Picking one of the crystals that contain lanthanum by its formation energy

Here is the question. Which of these 12 crystals that contain lanthanum has a formation energy of -1.3895 eV/atom, within 0.1000 eV/atom? We calculate the formation energy one candidate at a time, with PBE in CP2K. First, the known values. Earlier calculations give each candidate's mean nearest-neighbour distance, as listed here.

```
candidate,structure,mean nearest-neighbour distance (Å)
KLaZr2O6,Amm2,2.20
RbLaHf2S6,P4/mmm,2.66
LaLuO3,P3m1,2.29
KLaZrHfO6,I-4,2.19
NaLaZr2O6,Fm-3m,2.24
LaAgBiSb,P4/nmm,3.11
CsLaCl4,R-3m,2.98
LaPt2B,P6_222,2.38
La2O3,P-3m1,2.45
LaPd2Si,R-3m,2.70
La2YAl3O9,Cmmm,2.04
LaZnNi,P-62m,2.78
```

Earlier results for crystals that contain lanthanum show a trend. Those with a larger mean nearest-neighbour distance mostly have a higher formation energy. We use this to guide the choice.

First up is La2YAl3O9, which gives -3.2129 eV/atom. The value is below the target. Next comes a crystal with a larger mean nearest-neighbour distance: RbLaHf2S6, at 2.66 Å. Its result is -1.6672 eV/atom. Use the last two results for a linear estimate. It gives a mean nearest-neighbour distance near 2.77 Å. The best match left is LaZnNi, at 2.78 Å, which gives -0.3621 eV/atom. Fit a line through the two latest results. It suggests a mean nearest-neighbour distance of roughly 2.69 Å. Among the rest, LaPd2Si is closest with 2.70 Å. That gives -0.7905 eV/atom. Here is where the search ends. The results so far, together with the rule we searched by, put the wanted crystal at a mean nearest-neighbour distance between 2.66 Å and 2.70 Å. None of the untried candidates falls in that window. The closest we got was RbLaHf2S6, at -1.6672 eV/atom. That took four runs in total.